The question was at which thickness of a film with (001) faces the density of states near the Fermi level of WSi2 (I4/mmm) reaches 0.52 states/eV per atom, within 0.04 states/eV per atom. We answered it with WC calculations in GPAW. We did not relax the structures again. They had been relaxed earlier with PBE. Runs were only possible at 3.9, 7.8, 11.7 and 15.6 Å.

We started at 3.9 Å, which gave 1.11 states/eV per atom. After the first run at the end of the range gave too high a value, the only settings left were on one side of it. We ran 7.8 Å next. The result was 0.64 states/eV per atom.

The step had been in the right direction but too small. A run further on, at 15.6 Å, gave 0.39 states/eV per atom. The results at 7.8 Å and 15.6 Å bracketed the target. A run at 11.7 Å, in between, gave 0.52 states/eV per atom. This was within the tolerance, so the search ended after four runs.